Finding the share of N replaced by S at which Al4GaInN6 (Cm) reaches a chosen lattice parameter c

Using UPET 0.3.1 with PET-OMat-S, several runs were made to find the share of N replaced by S at which Al4GaInN6 (Cm) has a lattice parameter c of 7.76 Å, allowing a difference of 0.01 Å. Calculations can only be carried out at the following settings: 0, 5.56, 8.33 and 16.67 %.

At 16.67 %, the first calculation gives 8.12 Å.
Since the first result was too high and it came from the setting at the very end of the range, the search had to move in the only direction left. This led to 5.56 %, which gave 7.73 Å.
With the target between the results for 5.56 % and 16.67 %, the setting 8.33 % is tried next. It gives 7.80 Å.
The target of 7.76 Å lies between the results for 5.56 % and 8.33 %, which are neighbouring settings, but neither result is within the tolerance. The closest is 5.56 %, with 7.73 Å. A straight line between the two results reaches the target at about 6.7 %.